**Finding the pressure at which CaSe (rock salt) reaches a target Poisson's ratio**

We look for the pressure that brings the Poisson's ratio of CaSe (rock salt) to 0.2421 (tolerance 0.0010), using PBEsol in Quantum ESPRESSO. Runs are possible only at 0, 1, 2 and 4 GPa.

Starting at 0 GPa, the calculation returns 0.2272. The opening run takes an extreme setting. Its value comes out too low, so only the settings on one side stay in play. Next is 1 GPa, which gives 0.2348. A straight line through the last two runs reaches the target near 2.0 GPa. The nearest available setting is 2 GPa, which gives 0.2419. With this result inside the tolerance, the search ends. It takes three runs in all.